So here's the problem: of 11 crystals of space group Pm, which one has a formation energy of -1.202 eV/atom, to within 0.040 eV/atom? We'll compute the formation energy one candidate at a time, with PBE+D3(BJ) in VASP. Earlier calculations give us the volume per atom for each candidate. They are collected here:

| candidate | volume per atom (Å³) |
|---|---|
| Ta2W2Se7S | 20.304 |
| W3MoSe8 | 20.351 |
| ReW3Se6S2 | 19.214 |
| HfTiBrN2Cl | 18.748 |
| Bi3SbTe3Se3 | 30.391 |
| Bi4Se5S | 27.803 |
| CuSn5O6 | 17.188 |
| ZrTiS6 | 19.054 |
| GaInTe2 | 32.380 |
| TaInSe2S2 | 23.432 |
| Bi3SbTe4Se2 | 31.278 |

So for crystals of space group Pm, the earlier results suggest a rule: when the volume per atom is larger, the formation energy is mostly higher too. We use that to pick candidates.

For the first run we take ReW3Se6S2 and get -0.522 eV/atom. Too high. We go to a smaller volume per atom and take CuSn5O6, whose volume per atom is 17.188 Å³. That gives -1.185 eV/atom. So this crystal is the match, and the search ends after two runs.